### Setting the in-plane stress of Ga2CdO4 (spinel) by biaxial strain in the (001) plane

For Ga2CdO4 (spinel), I searched for the biaxial strain in the (001) plane that gives an in-plane stress of 1.6 GPa, within 0.2 GPa. The runs used PBEsol in the unnamed code. At the moment the only settings I can compute are -1, -0.5, +0.5 and +1 %.

I started at -1 %. That gives -1.5 GPa. The current value is too low. The relevant fact here is that more stretching needs more tensile stress. Following it, the next setting is +0.5 %. That run gives 0.7 GPa.

The linear estimate from the last two runs is about +1.11 %. I used +1 %, the closest setting, and got 1.5 GPa. That result meets the target within the tolerance. No further runs are needed.